Using RPBE in SIESTA, we calculate the effective hole mass of 9 crystals that contain yttrium one at a time until one reaches 1.758 mₑ, within 0.060 mₑ. The calculations start from crystal structures that PBEsol has already relaxed.

We already know the band gap of each candidate from previous calculations. The values are as follows.

\begin{tabular}{lrr}
\hline
candidate & structure & band gap (eV) \\
\hline
YNbO4 & P2/c & 3.376 \\
LaYAl2O6 & I-42m & 3.770 \\
Y2ScAlIn4N8 & P3m1 & 1.052 \\
Y2Sc2InN5 & R3m & 0.623 \\
YTaO4 & P2/c & 4.037 \\
YSc2InN4 & I-4m2 & 0.767 \\
Y2TaNbO8 & P2 & 3.552 \\
LuYTa2O8 & C2 & 4.083 \\
YAl2GaN4 & P-42m & 2.018 \\
\hline
\end{tabular}

For crystals that contain yttrium, earlier results link a larger band gap to a larger effective hole mass in most cases. We let this steer the search.

Our first choice, YAl2GaN4, yields 1.536 mₑ.

The result falls short, so we pick YNbO4, whose band gap is larger at 3.376 eV. We obtain 1.775 mₑ.

So this is the crystal we want. The search takes two runs in total.